## The band gap of ZrCoBi (half-Heusler) as a function of biaxial strain in the (110) plane

The study seeks the biaxial strain in the (110) plane at which ZrCoBi (half-Heusler) has a band gap of 0.931 eV, within 0.020 eV. We run LDA in FLEUR MaX-R8.1 to find it. The structures come from a prior relaxation with r2SCAN. Runs are available at 0, +1.5, +3 and +4.5 % and at no other setting.

The search begins at +4.5 %, which gives 0.644 eV. With the first run at an end setting already too low, the search continues in the one direction left open. It tries +1.5 % and obtains 0.929 eV. This is within the tolerance, so the search ends.